### Tuning the effective hole mass of WMoS4 (Pmma) through the pressure

At which pressure does WMoS4 (Pmma) reach an effective hole mass of 0.62 mₑ, within 0.01 mₑ? This is answered with PBE+D3(BJ) calculations in the unnamed code. Only the settings 0, 1, 2, 3 and 4 GPa are available for calculation.

The search starts at 0 GPa, which gives 0.69 mₑ.

A value that is too high at the end of the range leaves only one direction open. This was the case for the first run. The next run used 2 GPa. The calculation gave 0.62 mₑ. This result matches the target of 0.62 mₑ within the tolerance. The search ends here, after two runs.